### Finding a suitable band gap among crystals of space group I4_1/amd

The aim is to find, among 9 crystals of space group I4_1/amd, a crystal whose band gap is 0.567 eV to within 0.100 eV. Candidates were calculated one after another using PBE in GPAW.

The mean nearest-neighbour distance of each candidate is known from earlier calculations and is listed in the table below.

```
candidate	mean nearest-neighbour distance (Å)
ScAgSe2	2.72
CoCu	2.52
LiBiO2	2.37
Sn	3.06
LuAsO4	1.82
LiLuO2	2.21
Si	2.51
Al	2.73
YInN2	2.32
```

Among crystals of space group I4_1/amd, a larger mean nearest-neighbour distance has in earlier results mostly gone together with a smaller band gap, and the search makes use of this.

For Si, the first candidate, the calculated band gap is 0.000 eV.

The value lies below the target. LiBiO2, whose mean nearest-neighbour distance is smaller at 2.37 Å, is therefore calculated next and gives 0.532 eV.

With 0.532 eV, LiBiO2 reaches the target of 0.567 eV after two runs.